**Matching a required minimum direct gap within a set of crystals of three elements**

This record covers a search among 15 crystals of three elements for a minimum direct gap of 5.094 eV within 0.200 eV. The minimum direct gap of each candidate was calculated individually, using r2SCAN in VASP 6.6.1.

The candidates and their known mean atomic mass were as follows.

```
candidate	mean atomic mass (u)
Sc4AlN5 (I4/mmm)	27.68
MnGeO3 (R-3)	35.11
Ga3Sb2As (I-4m2)	87.94
CsMgCl3 (P6_3/mmc)	52.71
AlGa3S6 (R3)	42.85
ZrSiO4 (P321)	30.55
LiSbO3 (R-3)	35.34
CsCdI3 (cubic perovskite)	125.20
CdSiO3 (R32)	37.70
Rb3Ag3As2 (R-3m)	91.23
Na2SiO3 (Cmc2_1)	20.34
BeSO4 (F-43m)	17.51
MgZnSe2 (Cm)	61.91
NaCaBr3 (cubic perovskite)	60.56
ZrTiSe4 (C2/m)	75.83
```

For crystals of three elements, earlier results indicated that the minimum direct gap was mostly smaller where the mean atomic mass was higher. The search made use of this. The first candidate was Sc4AlN5, with a minimum direct gap of 0.467 eV. With the result too low, the search moved to a lower mean atomic mass: BeSO4 (17.51 u), which gave 6.766 eV. A linear estimate from the last two results placed the target near a mean atomic mass of 20.21 u. The closest remaining candidate, Na2SiO3 at 20.34 u, returned 4.960 eV. This crystal fulfilled the target, 5.094 eV, and the search ended after three runs.